Density of states near the Fermi level of CdNiO2 (P3m1) as a function of thickness of a film with (11-20) faces

Goal: find the thickness of a film with (11-20) faces at which the density of states near the Fermi level of CdNiO2 (P3m1) equals 0.46 states/eV per atom to within 0.01 states/eV per atom. Method: LDA calculations in the unnamed plane-wave code. For this question, the set of allowed settings is fixed: 4.9, 6.5, 8.1 and 9.8 Å.

At 9.8 Å, the first run gives 0.63 states/eV per atom. The result of the first run, made at the edge of the range of settings, was above the target. This leaves settings on one side only. Of these, 6.5 Å is run next, with the result 0.49 states/eV per atom.

The direction was right, but the step was too small. A run at 4.9 Å, further in the same direction, gives 0.46 states/eV per atom. No further runs are needed, because this value is within the tolerance. In total, the search took three runs.